We want to find the pressure at which B2PN (P-6m2) has a density of 2.28 g/cm³, within 0.01 g/cm³. To find it, we use calculations with GFN1-xTB, carried out in tblite 0.8.0. Calculations are available only at the following settings: 0, 1, 2 and 3 GPa.

At 0 GPa, the first calculation gives 2.13 g/cm³. The value so far is too low. Since pressure raises the density, the next setting should lie on the side this indicates, so we try 1 GPa. It gives 2.22 g/cm³. If we draw a straight line through the last two results, it meets the target near 1.7 GPa. We run at 2 GPa, the closest setting available, and obtain 2.28 g/cm³. The search therefore ends after three runs, since the result is within the tolerance.